We want the density of Al2In2SbP3 (Amm2) to come to 4.118 g/cm³, give or take 0.030 g/cm³, and we look for the share of P replaced by As that does this. Each run is an r2SCAN calculation in VASP 6.6.1. Keep in mind that runs are possible only at 0, 33.3, 66.7 and 100 %.

We begin with 100 %, which gives 4.825 g/cm³. With the first run at one end of the range giving too high a value, the search can only continue toward the other end. The next step is 33.3 %, which yields 4.373 g/cm³. The last step went the right way but not far enough, so we go further, to 0 %. This gives 4.127 g/cm³. This is close enough to 4.118 g/cm³, so the search is complete after three runs.